Using SevenNet-l3i5+D3(BJ) in SevenNet, we searched for the biaxial strain in the (10-10) plane at which Al3In2P5 (R3m) has a density of 3.44 g/cm³, within 0.01 g/cm³. Only -1.5, -0.75, 0, +0.75 and +1.5 % are available as settings for the runs.

The run at 0 % gives 3.50 g/cm³. It is known that stretching a crystal usually lowers its density. The result so far was too high, so the next setting was +1.5 %. This gave 3.43 g/cm³.

This is within the tolerance, and the search ends. From interpolation between the runs, we estimate that 3.44 g/cm³ is met exactly at about +1.286 %.